### The uniaxial stress of SiO2 (P4_12_12) as a function of strain along [001] under uniaxial stress

Using PBEsol in VASP, we search for the strain along [001] under uniaxial stress that gives SiO2 (P4_12_12) a uniaxial stress of -0.5 GPa, within a tolerance of 0.1 GPa. Only the settings -2, -1, +1 and +2 % can actually be computed here.

The first run, at -2 %, gives -0.8 GPa.

The current value is too low. From physics, more stretching needs more tensile stress, so the search moves on to +1 %. The result is 0.4 GPa.

Drawing a straight line through the last two results, we expect the target at about -1.2 %. At -1 %, the nearest setting we can use, the result is -0.4 GPa.

This lands close enough to -0.5 GPa, and we stop.

Here are all of these runs together, in the order in which we did them.

| strain (%) | uniaxial stress (GPa) |
|---|---|
| -2 | -0.8 |
| 1 | 0.4 |
| -1 | -0.4 |